Selecting among crystals that contain hydrogen by elastic constant C12

Calculations with UPET at the PET-MAD-S 1.6 level are applied to 11 crystals that contain hydrogen, one at a time, to find a crystal whose elastic constant C12 is 40 GPa within 1 GPa. As a starting point, the volume per atom of every candidate is available from earlier calculations, and these values are given in the following table.

| candidate | volume per atom (Å³) |
|---|---|
| MgH2 (rutile) | 9.994 |
| CaHgH3 (R3c) | 14.048 |
| CaMgH4 (P4/mmm) | 10.683 |
| LiCuHBr (R3m) | 16.656 |
| Rb4HCl3 (P4/mmm) | 34.750 |
| ScTiH4 (R-3m) | 8.043 |
| LiCuH2 (P4/mmm) | 7.135 |
| ScZrH4 (R-3m) | 9.192 |
| YH2 (fluorite) | 11.815 |
| InBH4S (F-43m) | 9.915 |
| LiAgH2 (R-3m) | 9.456 |

Since earlier results for crystals that contain hydrogen show that those with a larger volume per atom mostly have a lower elastic constant C12, the volume per atom of each candidate offered a guide to where its elastic constant C12 would lie. The first calculation, for LiCuHBr, returns 22 GPa. The value lies below the target, which points to a candidate whose volume per atom is smaller. For LiCuH2, with 7.135 Å³, the result is 41 GPa. As this result meets the target within the tolerance, this crystal is the one being looked for, and the search was complete after two runs.